# Screening crystals of two elements by mean nearest-neighbour distance

We look for a crystal among 12 crystals of two elements with a mean nearest-neighbour distance of 2.8834 Å. A result within 0.0100 Å counts. Each candidate is calculated on its own with EAM in LAMMPS.

Below is the known mean atomic mass for each candidate.

\begin{tabular}{lrr}
\hline
candidate & structure & mean atomic mass (u) \\
\hline
TiCu & P4/nmm & 55.71 \\
Au4W & I4/m & 194.34 \\
CoCu & Pmm2 & 61.24 \\
TaMo & Cmmm & 138.45 \\
Ni2Pt & Immm & 104.16 \\
Fe3Pd & P-3m1 & 68.49 \\
FeMo3 & R-3m & 85.92 \\
AlCu7 & P-6m2 & 58.98 \\
Pd5Mo & P-62m & 104.68 \\
NiAg3 & P4/mmm & 95.58 \\
NiCu3 & Fm-3m & 62.33 \\
Ni3Au & Pmmm & 93.26 \\
\hline
\end{tabular}

The choice was guided by earlier results for crystals of two elements. In that group, those with a higher mean atomic mass mostly have a larger mean nearest-neighbour distance. Our first candidate is Ni3Au, with a calculated mean nearest-neighbour distance of 2.5322 Å. That value is too low. We move to a higher mean atomic mass and take Au4W, whose mean atomic mass is 194.34 u. The result is 2.8780 Å. This is within the tolerance. So this crystal is the one, found after two runs.